From 12 crystals that contain boron, a crystal is to be identified whose density is 15.83 g/cm³, within 0.50 g/cm³. The density is obtained one candidate at a time from PBE calculations in VASP.

The following table gives the mean atomic mass of all candidates, as known beforehand.

```
candidate         mean atomic mass (u)
W5B (F-43m)                        155
BP4 (P6/mmm)                        27
BO3 (Cu3Au type)                    15
Ir3RuB2 (P6/mmm)                   117
GaBAs2 (P-4m2)                      58
PbB (wurtzite)                     109
GaB2As3 (P3m1)                      53
BAs (Imm2)                          43
Ti2CuB2 (R-3m)                      36
TbOsB (P6_3/mmc)                   120
SiB (Cmcm)                          19
BP3 (I4/mmm)                        26
```

Among crystals that contain boron, a higher mean atomic mass has in earlier results mostly gone with a higher density, and the search is guided accordingly.

For GaBAs2, the first candidate, the calculation gives 5.17 g/cm³. To raise the result, the search moves to a higher mean atomic mass: W5B, with 155 u, gives 15.70 g/cm³. This crystal therefore satisfies the condition, and the search ends after two runs.